**The biaxial strain in the (11-20) plane at which AgInTe2 (R3m) reaches the wanted density**

In this part we want to find the biaxial strain in the (11-20) plane at which the density of AgInTe2 (R3m) reaches 5.826 g/cm³, within 0.008 g/cm³. To answer this we ran calculations with vdW-DF-cx in SIESTA. The calculations could be done at -0.8, 0, +0.8 and +1.6 % only.

The first run, at 0 %, gives 5.889 g/cm³. So far the value is too high. We know that stretching a crystal usually lowers its density, so the next step was +0.8 %, which gave 5.850 g/cm³.

From a straight line through the last two runs we expect the target at about +1.29 %. The nearest setting is +1.6 %, giving 5.812 g/cm³. In the end no setting worked. The settings +0.8 % and +1.6 % are neighbours, and 5.826 g/cm³ falls between their results, yet both miss the tolerance. The nearest is +1.6 %, giving 5.812 g/cm³, and a linear interpolation puts the target at roughly +1.31 %.